The task was to identify which of 10 elemental crystals has an estimated Vickers hardness of 4.5 GPa within 0.2 GPa. The estimated Vickers hardness was computed successively for individual candidates with PET-OMAD-S in UPET. As a starting point, the table below lists the bulk modulus of each candidate as obtained in earlier calculations.

| candidate | bulk modulus (GPa) |
|---|---|
| Ge (diamond) | 64.22 |
| C (diamond) | 424.02 |
| Sn (diamond) | 41.80 |
| Si (Cmcm) | 77.94 |
| Ge (Ia-3) | 60.30 |
| Sn (Cmcm) | 34.76 |
| Sn (R-3) | 39.40 |
| Si (I4/mmm) | 82.89 |
| Si (diamond) | 87.83 |
| Si (Ia-3) | 84.86 |

Earlier results establish a tendency within elemental crystals: those with a higher bulk modulus mostly have a higher estimated Vickers hardness. The candidates were chosen with this in mind.

The calculation for C, taken first, gives 71.1 GPa. With the value above the target, the search moved to Ge (Ia-3), a crystal with a lower bulk modulus (60.30 GPa), which gives 4.6 GPa. This agrees with the target of 4.5 GPa within the tolerance, so this crystal is the one sought, identified after two runs.